### Search among crystals of four elements for a crystal with a specified minimum direct gap

From 13 crystals of four elements, a crystal with a minimum direct gap of 1.9 eV, within 0.2 eV, was sought. Each candidate was calculated individually with HSE06@PBE in GPAW. Prior to these calculations, the structures were relaxed with PBEsol. The following table gives the mean atomic mass of each candidate, which was available beforehand.

| candidate | mean atomic mass (u) |
|---|---|
| ZnPbTeSe (P3m1) | 119.79 |
| CsKIBr (P4mm) | 94.70 |
| Sr2InPO6 (Fm-3m) | 41.70 |
| ZnHgSeS (R3m) | 94.25 |
| AlGaIn3P5 (Cm) | 59.60 |
| Sr2TaBiO6 (Pmm2) | 66.12 |
| Mg2Zn2SeS3 (P3m1) | 44.32 |
| YAlGa2N4 (P-42m) | 38.92 |
| ZrHfSiO6 (P2) | 43.75 |
| CaZnCd2F8 (Immm) | 40.19 |
| MgSnB2O6 (R-3) | 26.06 |
| Y2HfGeO7 (Cm) | 49.18 |
| HfSi2Ge3N8 (Pm) | 40.33 |

Earlier results for crystals of four elements had shown a tendency for those with a higher mean atomic mass to have a smaller minimum direct gap, and the search made use of this.

1. Starting with Mg2Zn2SeS3, we obtained 3.0 eV.
2. The result was too high, so a crystal with a higher mean atomic mass was chosen next: AlGaIn3P5, with a mean atomic mass of 59.60 u. It gave 2.0 eV.

This matched the target of 1.9 eV within the tolerance, so this crystal was the one being looked for.